This section seeks, among 9 films that contain fluorine, one whose ionisation energy is 6.283 eV within 0.200 eV. Each candidate is calculated in turn with LDA in CP2K. Before these calculations, all structures were relaxed with r2SCAN. The table below lists the band gap of each candidate, taken from earlier calculations.

```
candidate      crystal structure                              film  band gap (eV)
Cs2SiF6(110)               Fm-3m                            12.5 Å           6.45
Si2Ge2F(0001)                  –  13 Å, H-capped, F at the surface           0.52
LaSeF(11-20)            P6_3/mmc                             4.2 Å           1.74
ScOF(010)                 P2_1/c                             5.1 Å           2.81
Cs3AlF6(110)               Fm-3m                             6.5 Å           4.71
GaInF6(11-20)                R-3                             7.8 Å           3.24
NaMgF3(001)                 Pnma                             8.0 Å           5.59
RbSbF6(11-20)                R-3                            15.5 Å           4.94
KHF2(100)                 I4/mcm                             8.4 Å           6.76
```

As earlier results for films that contain fluorine show, those with a larger band gap tend to have a higher ionisation energy, which serves as a guide in choosing candidates.

Starting with NaMgF3(001), the calculation gives 8.331 eV.

Next comes GaInF6(11-20), chosen for its smaller band gap of 3.24 eV because the last result was too high, and it yields 10.010 eV.

Moving away from the target, the result for GaInF6(11-20) runs against the rule of thumb, and band gap evidently is not all that counts. The search goes on. To bring the value down, the next candidate is LaSeF(11-20), whose band gap is smaller at 1.74 eV. The result is 6.197 eV.

The tolerance is satisfied, which identifies this crystal as the one the search was looking for.